A formation energy of -1.438 eV/atom, within 0.090 eV/atom, is the target for a search among 15 crystals that contain gallium. Each candidate is calculated in turn with HSE06 in VASP.

Earlier calculations give the volume per atom of every candidate, as listed in the following table.

| candidate | structure | volume per atom (Å³) |
|---|---|---|
| GaInN2 | R-3m | 10.921 |
| Ga2Ru | Fddd | 13.975 |
| LuGaO3 | cubic perovskite | 10.787 |
| ScGaN2 | R-3m | 10.358 |
| Al2Ga3As5 | Imm2 | 22.875 |
| GaAuTe2 | I-42d | 29.941 |
| AlGa3Sb3P | R3m | 26.643 |
| GaAuS2 | I-42d | 21.185 |
| GaInS2 | R3m | 22.118 |
| Al3GaSb3P | R3m | 26.800 |
| AlGaAu2Se4 | I-4 | 24.403 |
| GaCuO2 | R-3m | 11.038 |
| Mg4GaInAg2S8 | Amm2 | 22.896 |
| Ga2CdSnAs4 | I-42m | 25.511 |
| YGaO3 | cubic perovskite | 10.911 |

Among crystals that contain gallium, a larger volume per atom has mostly gone with a higher formation energy in earlier results. The choice of candidate is guided by this.

Calculation of the first candidate, Mg4GaInAg2S8, yields -1.068 eV/atom. A smaller volume per atom is sought because the last value is too high. The candidate GaAuS2 (21.185 Å³) is taken and gives -0.440 eV/atom. The result for GaAuS2 moved away from the target, against the rule of thumb, so the volume per atom is not all that counts. The search is continued. With the result too high, GaCuO2 is calculated next, as its volume per atom of 11.038 Å³ is smaller. The value obtained is -1.458 eV/atom. This crystal is therefore the one sought, and the search ends after three runs.